At which biaxial strain in its plane does the maximum zone-centre phonon frequency without LO shift of ScSbTe2Se (single layer) reach 198.8 cm⁻¹, within 0.5 cm⁻¹? We answer this with SevenNet-0 calculations in SevenNet. Calculations are available only at 0, +1, +2 and +4 %.

At +2 %, the result is 197.2 cm⁻¹.

Since the result is too low and a single run fixes no direction, +4 % is tried next and gives 191.3 cm⁻¹.

From a straight line through the last two points, the target lies near +1.5 %. The run at +1 %, closest to it, yields 199.8 cm⁻¹.

Settings +1 % and +2 % are neighbours whose results enclose the target of 198.8 cm⁻¹. Neither is within tolerance, so no setting qualifies. The closest result, 199.8 cm⁻¹, comes from +1 %. A linear estimate places the target at about +1.4 %.